For 14 crystals of space group Cm that contain sulfur, a minimum direct gap of 1.56 eV is sought, within 0.05 eV. One candidate at a time is calculated, using rev-vdW-DF2 in Quantum ESPRESSO 7.5. The volume per atom of each candidate is known from earlier calculations. The values are listed below.

```
candidate	volume per atom (Å³)
Mo4Se5S3	19.62
W2Se3S	20.07
Ga2In2SeS3	25.08
Mo4Te2SeS5	20.23
GaIn5Se4S2	27.98
PtSnSe2S2	22.54
TiPtSe2S2	20.28
Ge4TeSeS2	23.57
WMoTe2S2	22.30
W2SeS3	18.63
ZrHf2Se5S	24.78
Ga3AsSeS2	23.29
Bi3SbTe4S2	31.28
WMoS4	17.95
```

Among crystals of space group Cm that contain sulfur, a larger volume per atom has mostly been found together with a smaller minimum direct gap. The choice of candidates is guided by this.

First, Ga2In2SeS3 is calculated. The result is 0.73 eV. This is too low. So a crystal with a smaller volume per atom is taken next: W2SeS3, with 18.63 Å³. It gives 1.53 eV. The target of 1.56 eV is met by this crystal. The search stops here.